Target: a shear modulus of 78.57 GPa, within 2.00 GPa. Candidates: 9 crystals of space group P4/nbm. Each is calculated in turn with MACE-MPA-0 in MACE 0.3.16. The table lists the formation energy of each candidate, taken from earlier calculations.

| candidate | formation energy (eV/atom) |
|---|---|
| CsErSe4 | -1.18 |
| LaIn6 | -0.22 |
| CsErS4 | -1.22 |
| PtGe4 | -0.09 |
| LaSi6 | -0.03 |
| HfGeO4 | -2.73 |
| LaAl6 | -0.20 |
| NiBi4 | 0.02 |
| ZrGeO4 | -2.64 |

Earlier results for crystals of space group P4/nbm suggest that a higher formation energy usually comes with a lower shear modulus. The search uses this.

First: LaAl6. Result: 23.64 GPa.

Since the value is too low, ZrGeO4 is tried next for its lower formation energy of -2.64 eV/atom. It gives 70.91 GPa.

The result falls short of the target, so a crystal with a lower formation energy follows. HfGeO4, with -2.73 eV/atom, gives 79.01 GPa.

A match. Search finished after three runs.